The question is which number of layers brings the electron affinity of CaCl2 (R-3m) to 2.604 eV, within 0.009 eV. Runs with rev-vdW-DF2 in VASP are used to find it. The calculations are available only at the following settings: 1, 2, 3 and 5 layers.

The first run, at 2 layers, gives 2.709 eV. The value exceeds the target. A second setting, 3 layers, is tried to see how the result responds. It gives 2.753 eV. The last step went the wrong way. The next run is at 1 layer, on the other side. It gives 2.609 eV. This value is within the tolerance. The search ends after three runs.